The aim is a band gap of 2.03 eV (within 0.10 eV) among 14 crystals that contain zirconium. LDA calculations in GPAW treat one candidate at a time. All structures had previously been relaxed at the HSE06 level. The mean atomic mass of each candidate is already known and listed below.

| candidate | structure | mean atomic mass (u) |
|---|---|---|
| ZrSnO4 | I4_1md | 45.66 |
| ZrS2 | Fd-3m | 51.78 |
| Ba2ZrTiO6 | P4/mmm | 50.97 |
| ZrSnO4 | Pmmm | 45.66 |
| ZrTiO4 | I-4m2 | 33.85 |
| Ba4ZrHfTi2O12 | I4/mmm | 55.34 |
| Ca3ZrHf2N6 | C2/m | 54.37 |
| Ba3ZrTi2O9 | P-3m1 | 49.53 |
| ZrO2 | fluorite | 41.07 |
| ZrTiO4 | Pmmm | 33.85 |
| ZrO2 | Pca2_1 | 41.07 |
| Ca2ZrO4 | I4/mmm | 33.63 |
| ZrO2 | rutile | 41.07 |
| ZrO2 | I4_1/amd | 41.07 |

Among crystals that contain zirconium, a higher mean atomic mass has mostly gone with a smaller band gap in earlier results. The choice of candidates follows this trend.

We begin with ZrO2 (fluorite), obtaining 3.27 eV. Since the value is too high, Ba3ZrTi2O9 is tried next, having a higher mean atomic mass of 49.53 u. It yields 2.07 eV. Matching the target of 2.03 eV, this crystal is the one sought, found after two runs.